# Finding the pressure that gives Ce2YScO6 (P3m1) the wanted lattice parameter a

We look for the pressure that brings the lattice parameter a of Ce2YScO6 (P3m1) to 3.650 Å, to within 0.002 Å, calculating with PBEsol in VASP. Calculations were possible only at 0, 2, 4, 6 and 8 GPa.

At 0 GPa, the first calculation gives 3.679 Å. The value so far is too high. Since pressure usually shortens the lattice parameters, the next setting should lie on the side that corrects this, so we try 4 GPa, which gives 3.658 Å. The straight line through the last two points meets the target at roughly 5.5 GPa. At 6 GPa, the closest available setting, the result is 3.649 Å. Since the result now agrees with the target within the tolerance, no further runs are needed.

All of the runs described above are gathered in the table that follows, in the order they were made.

| pressure (GPa) | a (Å) |
|---|---|
| 0 | 3.679 |
| 4 | 3.658 |
| 6 | 3.649 |